Among 13 crystals with the zinc-blende structure, we look for a band gap of 3.47 eV, within 0.20 eV, by computing one candidate at a time with G0W0@PBE in VASP 6.6.1. The crystal structures come from a prior relaxation with LDA. The candidates and their known mean atomic mass are as follows.

| candidate | mean atomic mass (u) |
|---|---|
| PbTe | 167.4 |
| AlSb | 74.4 |
| CdTe | 120.0 |
| InP | 72.9 |
| CdSe | 95.7 |
| AlN | 20.5 |
| BeTe | 68.3 |
| BN | 12.4 |
| SrO | 51.8 |
| GaSb | 95.7 |
| BAs | 42.9 |
| ZnSe | 72.2 |
| MgO | 20.2 |

The choice of candidates follows a trend seen in earlier results for crystals with the zinc-blende structure. In these, a higher mean atomic mass usually comes with a smaller band gap. Our first calculation, for AlN, gives 4.77 eV. To bring the value down, we move to SrO, which has a higher mean atomic mass (51.8 u). Its result is 3.95 eV. A linear estimate from the last two results places the target near a mean atomic mass of 70.1 u. The nearest remaining candidate, BeTe with 68.3 u, yields 2.70 eV. The search ends here without a match. Taken together with the rule that guides the search, the results so far place the wanted crystal at a mean atomic mass between 51.8 u and 68.3 u, yet none of the untried candidates lies in that range. The closest result is that of SrO, with 3.95 eV.